# Biaxial strain in the (001) plane as a means of setting the volume per atom of CsPbCl3 (cubic perovskite)

At which biaxial strain in the (001) plane does the volume per atom of CsPbCl3 (cubic perovskite) reach 36.13 Å³, within 0.09 Å³? This was determined by PBEsol calculations in CP2K. Calculations are available only at -3, -2, -1 and 0 %.

The search begins at 0 %, where the result is 36.75 Å³. So far the value is too high. It is known that stretching a crystal usually gives it more volume. The search therefore continues with -2 %, and the result is 35.48 Å³. A straight line through the last two runs reaches the target at about -1.0 %. The nearest available setting, -1 %, gives 36.11 Å³. This value meets the target within the tolerance, and the search is therefore complete.